## Determination of the biaxial strain in the (001) plane yielding a specified maximum zone-centre phonon frequency without LO shift for Si (diamond)

The question is at which biaxial strain in the (001) plane the maximum zone-centre phonon frequency without LO shift of Si (diamond) comes to 543.9 cm⁻¹, within 0.8 cm⁻¹. It was answered by calculations with Tersoff using LAMMPS. The settings available for the runs are limited to -1, 0, +1 and +2 %.

The first run, at 0 %, gave 536.0 cm⁻¹. As the value was too low and the direction of change was not yet known, a second run was made at -1 %. It gave 544.0 cm⁻¹. With this, the target was reached to within the tolerance after two runs in total.